### Crystals that contain chlorine: screening for a target band gap

This report follows a search among 13 crystals that contain chlorine. The target is a band gap of 7.29 eV within 0.20 eV, and we calculate each candidate with GLLB-SC in GPAW. The crystal structures come from an earlier relaxation with r2SCAN.

Each candidate comes with a known mean atomic mass, listed below.

```
candidate,structure,mean atomic mass (u)
Cs2YAgCl6,Fm-3m,67.5
SnBrCl,Cmmm,78.0
Cs2AgSbCl6,Fm-3m,70.8
Li5PS4Cl2,Amm2,22.1
CsPbCl3,cubic perovskite,89.3
Sr2ICl3,P-6m2,68.1
K3BiCl6,Fm-3m,53.9
Cs2TeCl6,Fm-3m,67.3
Sr2IBrCl2,P-6m2,75.5
CaClF,P4/nmm,31.5
InCl,Cmcm,75.1
YCl3,ReO3 type,48.8
Ba2NCl,R-3m,81.0
```

The search relies on earlier results for crystals that contain chlorine, in which a higher mean atomic mass mostly comes with a smaller band gap. First we calculate SnBrCl and obtain 2.78 eV. The result is too low, so we move to a crystal with a lower mean atomic mass: YCl3, with 48.8 u. It gives 7.35 eV. The result identifies this crystal as the one sought, which completes the search.